Required share of Cl replaced by Br for a target density in CsMgCl3 (R-3m)

Task: find the share of Cl replaced by Br at which the density of CsMgCl3 (R-3m) reaches 4.2 g/cm³, within 0.1 g/cm³. Calculations use PBEsol in VASP 6.6.1. The calculations cover 0, 11.1, 55.6, 77.8 and 100 %. No other settings are available.

Start at 0 %. Result: 3.3 g/cm³.

The first run used a setting at the end of the range. Its result was too low. Only settings on one side remain. The next run uses 55.6 %. It gives 3.8 g/cm³.

Moving the right way, but not yet there. Next run: 77.8 %. It gives 4.0 g/cm³.

By a straight line through the last two results, the target lies at about 100 %. Closest setting: 100 %. It gives 4.2 g/cm³.

The result is close enough to 4.2 g/cm³. The search ends here, after four runs.